Calculations with SevenNet-l3i5 in SevenNet 0.13.0 were used to find which of 11 crystals of space group Cmcm has a density of 3.7 g/cm³, within 0.2 g/cm³. We calculated one candidate at a time.

For all candidates, the mean atomic mass is known in advance, as listed below.

```json
[
  {"candidate": "MgTi2O5", "mean atomic mass (u)": 25},
  {"candidate": "YAl2Ni", "mean atomic mass (u)": 50},
  {"candidate": "Hf3Ni2Si3", "mean atomic mass (u)": 92},
  {"candidate": "MgGe2O5", "mean atomic mass (u)": 31},
  {"candidate": "Fe4O5", "mean atomic mass (u)": 34},
  {"candidate": "Co4Pd", "mean atomic mass (u)": 68},
  {"candidate": "MgSeO4", "mean atomic mass (u)": 28},
  {"candidate": "YAlGa", "mean atomic mass (u)": 62},
  {"candidate": "AlNi", "mean atomic mass (u)": 43},
  {"candidate": "FeCo6", "mean atomic mass (u)": 58},
  {"candidate": "LiNbO3", "mean atomic mass (u)": 30}
]
```

For crystals of space group Cmcm, earlier results indicate that the density is mostly higher where the mean atomic mass is higher. The choice of candidates follows this trend.

We started with Hf3Ni2Si3, which gave 10.0 g/cm³. The last result exceeded the target. We therefore moved to a lower mean atomic mass and calculated Fe4O5 (34 u), obtaining 5.4 g/cm³. To lower the result, the next candidate needed a lower mean atomic mass. MgTi2O5, with 25 u, gave 3.6 g/cm³. It is therefore the crystal that was looked for. The search required three runs.